### Search for the thickness of a film with (110) faces that yields a target band gap in AlSb (zinc blende)

The thickness of a film with (110) faces required for the band gap of AlSb (zinc blende) to reach 0.505 eV, within a tolerance of 0.006 eV, is located by a series of LDA runs in PySCF 2.15.1. The accessible settings were limited to 6.5, 10.8, 15.2 and 19.5 Å, and no intermediate values were considered.

The first run, at 6.5 Å, gives 0.000 eV. The value from the first run at an extreme setting was found to be too low, which left settings on one side only. 10.8 Å was taken next and gave 0.492 eV. Since the target has not yet been reached, the setting is moved further in the same direction to 15.2 Å, where 0.506 eV is obtained. With this value, the target of 0.505 eV is reached within the tolerance after three runs, and the search was stopped.